The aim was to find the biaxial strain in the (111) plane at which the density of AlSb (zinc blende) reached 4.20 g/cm³, within 0.01 g/cm³. Calculations with r2SCAN in GPAW were used. Runs were possible only at 0, +1.5, +3 and +4.5 %.

The search started at +4.5 %, which gave 3.93 g/cm³.

The value so far was too low. Since stretching a crystal usually lowers its density, the next run used +1.5 %, which gave 4.11 g/cm³.

A straight line through the last two runs reached the target at about 0.0 %. The nearest available setting, 0 %, gave 4.20 g/cm³.

This was within the tolerance, and the search for 4.20 g/cm³ ended after three runs.